Which of these 8 crystals that contain nitrogen reaches a band gap of 1.97 eV, to within 0.10 eV? Candidates were calculated one by one, PBE+D3(BJ) in the unnamed plane-wave code.

Earlier calculations give the following volumes per atom for the candidates:

| candidate | volume per atom (Å³) |
|---|---|
| AlN (rock salt) | 8.21 |
| HgC2S2N2 (C2/m) | 19.87 |
| H3C2N (P2_1/c) | 10.23 |
| CdH4C4N2Cl2 (P-1) | 14.19 |
| PH12C6SN3 (R3m) | 8.87 |
| Ge3N4 (P6_3/m) | 12.52 |
| BN (Imm2) | 9.08 |
| BN (P-6m2) | 8.97 |

Among crystals that contain nitrogen, a larger volume per atom has mostly gone with a smaller band gap in earlier results, so the search uses that.

1. The first run, for BN (P-6m2), gives 4.36 eV.
2. The result is too high. CdH4C4N2Cl2, whose volume per atom is 14.19 Å³ and so larger, gives 2.05 eV.

That is close enough to 1.97 eV to be within the tolerance, so this crystal is the one sought.